## Searching films that contain hafnium for a given minimum direct gap

We are looking among 9 films that contain hafnium for one with a minimum direct gap of 1.83 eV, give or take 0.10 eV. Each candidate is calculated separately with PBEsol in GPAW 26.7.0. Here is the mean nearest-neighbour distance of each candidate, as found in earlier calculations.

```
candidate	crystal structure	film	mean nearest-neighbour distance (Å)
HfTiO4(100)	P2_1	4.9 Å	1.9133
HfSnS4(110)	Imma	7.7 Å	2.4413
HfSiC2(11-20)	R3m	9.8 Å	1.9305
HfSnS3(010)	Pnma	7.4 Å	2.4214
Sr2HfTiO6(100)	I4/m	5.6 Å	2.0079
RbHfAgTe3(010)	P2_1/m	8.3 Å	2.8564
HfGeTe4(110)	Cmc2_1	11.5 Å	2.7186
Hf2NiPtGe2(11-20)	R3m	4.2 Å	2.4547
HfGeO4(001)	I4_1/a	7.9 Å	1.8445
```

We can use what is known for films that contain hafnium. In earlier results, those with a larger mean nearest-neighbour distance mostly had a smaller minimum direct gap, so that is how we pick.

For HfSnS4(110), the first candidate, the minimum direct gap is 0.91 eV.

Below the target, so a smaller mean nearest-neighbour distance is next: Sr2HfTiO6(100) with 2.0079 Å. Result: 3.62 eV.

That is too high, so the next pick has a larger mean nearest-neighbour distance: HfSnS3(010), at 2.4214 Å. It gives 1.61 eV.

So here is where the search ends. Going by the results so far and the rule we searched with, the crystal we want should have a mean nearest-neighbour distance between 2.0079 Å and 2.4214 Å. None of the untried candidates falls in that window. The closest we got was HfSnS3(010), at 1.61 eV.